Share of C replaced by B as a control on the distance to the site's neighbours of ScTaC2 (Pmmn)

At which share of C replaced by B does the distance to the site's neighbours of ScTaC2 (Pmmn) come to 2.322 Å, within 0.002 Å? Calculations with r2SCAN in VASP are used to answer this. Only the settings 0, 6.25, 12.5 and 25 % were available for the runs.

At 6.25 %, the first run yields 2.312 Å. A second run at 0 % is needed, because the value is too low and one point alone does not show the direction. It gives 2.278 Å. The wrong direction was taken, so 12.5 %, on the other side, is tried next. It yields 2.319 Å.

Since the value moved toward the target without reaching it, the setting is pushed on to 25 %. The result is 2.323 Å. The run at 25 % gives 2.323 Å, which meets the target of 2.322 Å, after four runs in all. Exactly 2.322 Å would, by interpolation between the runs, correspond to about 21.88 %.